## Search over thickness of a film with (001) faces for a target band gap of SrS (rock salt)

The aim is to find the thickness of a film with (001) faces at which SrS (rock salt) has a band gap of 2.917 eV, within 0.006 eV. Each run is an r2SCAN calculation in VASP. The choice of setting is restricted to 9, 12, 14.9 and 17.9 Å.

At 17.9 Å, the result is 2.898 eV. Too low at the extreme setting, so the next run moves inward. At 12 Å the result is 2.954 eV. The target lies between the results at 12 Å and 17.9 Å, so the next run is at 14.9 Å. It gives 2.917 eV. This is within the tolerance, and the search ends after three runs.

The following table gives all runs in the order in which they were carried out.

| thickness (Å) | band gap (eV) |
|---|---|
| 17.9 | 2.898 |
| 12 | 2.954 |
| 14.9 | 2.917 |